Finding a match for a specified surface energy among films that contain indium

We searched among 14 films that contain indium for one with a surface energy of 0.74 J/m², within 0.03 J/m², calculating the surface energy with PET-MAD-S 1.6 in UPET for one candidate at a time. The following table gives, for each candidate, the mean nearest-neighbour distance known from earlier calculations.

| candidate | crystal structure | film | mean nearest-neighbour distance (Å) |
|---|---|---|---|
| GaIn3Te2Se2(100) | C2 | 4.1 Å | 2.6636 |
| Ga2InAs3(11-20) | P3m1 | 4.1 Å | 2.4406 |
| GaInF6(11-20) | R-3 | 12.9 Å | 1.8900 |
| ScInN2(110) | P4/mmm | 9.1 Å | 2.2307 |
| Ga2In2As3P(11-20) | R3m | 4.1 Å | 2.4223 |
| KInTe2(101) | I4/mcm | 11.3 Å | 2.9619 |
| InAu3(100) | Pmmn | 7.1 Å | 2.9410 |
| TiNbInC(11-20) | P-6m2 | 4.7 Å | 2.2786 |
| AlGaInP3(11-20) | P3m1 | 7.9 Å | 2.3661 |
| In3SbP2(11-20) | P3m1 | 4.3 Å | 2.5475 |
| AlIn4As4P(11-20) | R3m | 6.4 Å | 2.5433 |
| In2Au(111) | antifluorite | 3.9 Å | 2.7892 |
| GaInAsN(11-20) | R3m | 5.7 Å | 2.0731 |
| AlIn2As2P(010) | Cm | 6.3 Å | 2.4571 |

The choice of candidates was guided by earlier results for films that contain indium, in which a larger mean nearest-neighbour distance mostly goes together with a lower surface energy. The initial calculation, for ScInN2(110), gives 1.12 J/m². The value exceeds the target, and we therefore selected AlIn2As2P(010), whose mean nearest-neighbour distance of 2.4571 Å is larger. Its calculation gives 0.74 J/m². Its value matches the target of 0.74 J/m² within the tolerance, so this is the crystal that was sought.